This section looks for a band gap of 3.97 eV, within 0.20 eV, among 10 crystals that contain chlorine. We compute the band gap of each candidate separately, with HSE06@PBE in GPAW 26.7.0. These calculations start from structures relaxed beforehand with r2SCAN+D3(BJ). The mean atomic mass of each candidate is already known. The table lists it.

\begin{tabular}{lr}
\hline
candidate & mean atomic mass (u) \\
\hline
ZrCl4 (P2/c) & 46.6 \\
PCl3 (P6\_3) & 34.3 \\
AgBiPCl (R3m) & 95.8 \\
BiSeCl (Pnma) & 107.8 \\
HfSnCl8 (P-1) & 58.1 \\
Bi2BrClO2 (P4mm) & 94.2 \\
BiCl (C2/m) & 122.2 \\
SnCl4 (P2/c) & 52.1 \\
Hg3Bi2S2Cl8 (C2/m) & 91.2 \\
CdCl2 (R-3m) & 61.1 \\
\hline
\end{tabular}

Among crystals that contain chlorine, earlier results link a higher mean atomic mass to a smaller band gap in most cases. This guides the search. First comes ZrCl4. Its result is 5.16 eV. This lies above the target. We therefore try CdCl2, whose mean atomic mass is higher, at 61.1 u. Its result is 4.81 eV. From the last two results, a linear estimate gives a mean atomic mass of about 95.9 u. Among the remaining crystals, AgBiPCl is nearest, at 95.8 u. The calculation gives 1.05 eV. Too low. The next candidate should have a lower mean atomic mass. Hg3Bi2S2Cl8, at 91.2 u, gives 4.03 eV. The crystal matches the target within the tolerance. The search ends.